The task is to find which of 12 crystals that contain titanium has a band gap of 3.141 eV, within 0.100 eV. The band gap is calculated for one candidate at a time with SCAN in GPAW 26.7.0. The geometries used here come from an earlier relaxation with PBE. The table below lists the mean atomic mass of each candidate, which is already known.

| candidate | structure | mean atomic mass (u) |
|---|---|---|
| TiW2 | I4/mmm | 138.52 |
| Sr2HfTiO6 | I4/m | 49.76 |
| TiGe2 | I4/mmm | 64.38 |
| Ti2AlSb | Pmmm | 61.12 |
| PbTiO3 | P4mm | 60.61 |
| ZrHf2Ti3H6 | Pm | 49.82 |
| TiSi2C3 | P3m1 | 23.34 |
| BaSrTi2O6 | P4/mmm | 41.67 |
| SrTiO3 | cubic perovskite | 36.70 |
| TiC2O6 | C222 | 18.65 |
| HfTi3O8 | Cmmm | 37.51 |
| TiGa2Ag | Heusler | 73.80 |

Among crystals that contain titanium, a higher mean atomic mass has mostly gone with a smaller band gap in earlier results, and the search uses this to choose the next candidate.

Our first calculation, for Ti2AlSb, gives a band gap of 0.000 eV. The target lies above this result, so the search continues with TiC2O6, which has a lower mean atomic mass of 18.65 u. It yields 3.085 eV. That settles it after two runs: this crystal is the one we were looking for.